Sought: one of 10 crystals that contain indium with a minimum optical phonon frequency of 60.21 cm⁻¹, within 3.00 cm⁻¹. Candidates are calculated one at a time with r2SCAN in the unnamed plane-wave code. Each candidate is listed with its known mean atomic mass:

| candidate | structure | mean atomic mass (u) |
|---|---|---|
| Sc2InN3 | Immm | 41.1 |
| AlGaIn2Sb4 | P3m1 | 101.7 |
| Sc2AlIn2N5 | R-3m | 41.7 |
| AlIn | R-3m | 70.9 |
| Al3InO6 | R-3 | 29.2 |
| Al3Ga2InP6 | P3m1 | 43.4 |
| AlGa2In2P5 | I-4m2 | 55.1 |
| In2Ni | CdI2 type | 96.1 |
| Y2ScInN4 | Cm | 49.2 |
| In2Se2S | Imm2 | 83.9 |

For crystals that contain indium, earlier results link a higher mean atomic mass to a lower minimum optical phonon frequency in most cases. The choice follows this rule. In2Se2S is calculated first and gives 55.61 cm⁻¹. The value falls short of the target, so the next candidate has a lower mean atomic mass. AlIn, at 70.9 u, gives 52.13 cm⁻¹. The result for AlIn moved away from the target, against the rule of thumb, so mean atomic mass is not all that counts. With the result below the target, we try AlGa2In2P5, whose mean atomic mass of 55.1 u is lower. Its result is 61.12 cm⁻¹. This is within the tolerance, and the search stops at this crystal after three runs.